## LuTaO4 (P-4m2): pressure required for a given band gap

This search determined the pressure at which the band gap of LuTaO4 (P-4m2) equalled 2.15 eV within 0.01 eV, using PBE in CP2K 2026.2. The available settings were limited to 0, 3, 6 and 12 GPa, and no runs were made at other values.

The search began at 12 GPa, where the calculation gave 2.09 eV.

At the outermost setting, the first run had returned a value below the target. The search continued on the one remaining side with 6 GPa, which gave 2.15 eV. With this value inside the tolerance, the search was complete after two runs.